Which of 12 crystals that contain zirconium has an elastic constant C33 of 441.89 GPa, within 10.00 GPa? The elastic constant C33 is calculated with PET-OMat-S in UPET, one candidate at a time.

Table: formation energy for each candidate, taken from earlier calculations.

| candidate | structure | formation energy (eV/atom) |
|---|---|---|
| ZrRuSi2 | P4/mmm | −0.3868 |
| Zr2NbMo3N6 | P3m1 | −0.8383 |
| ZrFePdSi2 | I-4m2 | −0.6765 |
| ZrHfCrN3 | P3m1 | −1.3539 |
| Zr2HfCN2 | P3m1 | −1.5666 |
| ZrHfGa6 | I4mm | −0.4177 |
| ZrTi2CN2 | P3m1 | −1.4652 |
| Zr2Ta3N5 | I4/mmm | −1.2575 |
| Zr2Co2SbP | R3m | −0.8381 |
| CaZrPd6B | P4mm | −0.6641 |
| ZrWS8 | P422 | −0.5292 |
| ZrHfN2 | I4_1/amd | −1.8153 |

Guide for the search: in earlier results for crystals that contain zirconium, a higher formation energy mostly came with a lower elastic constant C33. The first candidate is ZrRuSi2, with an elastic constant C33 of 249.58 GPa. The result is too low. With a lower formation energy of −1.2575 eV/atom, Zr2Ta3N5 is next and gives 438.48 GPa. That meets the tolerance. The search ends here after two runs.